A screen of crystals of three elements for a target band gap

Using PBE0 in the unnamed code, we went through 13 crystals of three elements one candidate at a time, looking for one with a band gap of 6.19 eV, within 0.20 eV. Before the calculations reported here, each structure was relaxed with PBE.

We start from the mean atomic mass, known in advance for all candidates:

| candidate | structure | mean atomic mass (u) |
|---|---|---|
| YCrO3 | Pnma | 37.78 |
| ScTaO4 | Cmmm | 48.32 |
| In2CS | R3m | 68.43 |
| FeHO2 | Pnma | 22.21 |
| Na2GeO3 | Cmc2_1 | 27.77 |
| ZnCd3O4 | C2/m | 58.33 |
| Al3BN4 | P-43m | 18.47 |
| Ga3SbAs2 | I-4m2 | 80.13 |
| HfSnO4 | I4_1/amd | 60.20 |
| In3As2P | P3m1 | 87.55 |
| AlInAs2 | R3m | 72.91 |
| SnSiO4 | Cmmm | 35.13 |
| Na2SiO3 | Cmc2_1 | 20.34 |

For crystals of three elements, earlier results indicate that the band gap is mostly smaller where the mean atomic mass is higher. We rely on this when choosing candidates.

Calculating SnSiO4 first, we find a band gap of 4.36 eV.

The value lies below the target, so we move to Na2SiO3, whose lower mean atomic mass of 20.34 u should help. It gives 6.27 eV.

We find 6.27 eV for Na2SiO3, which is within tolerance, so the search stops after two runs.